### Finding the share of Cd replaced by Hg that gives Cd4TeSeS2 (Amm2) a chosen Debye temperature

The question here is at which share of Cd replaced by Hg the Debye temperature of Cd4TeSeS2 (Amm2) reaches 147.01 K, within 1.00 K. We answer it with PET-OMat-S calculations in UPET. Keep in mind that runs are possible only at 0, 25, 50, 75 and 100 %, and at no other setting.

A first run at 50 % gives 161.05 K. The result is too high, and we need a second point to know which way to move. At 75 % we get 151.40 K. The direction was right, the step was too small. So we continue to 100 % and get 144.57 K. The target lies between the results for 75 % and 100 %, which are neighbouring settings, but neither result is within the tolerance. The closest is 100 %, with 144.57 K. A straight line between the two results reaches 147.01 K at about 91 %.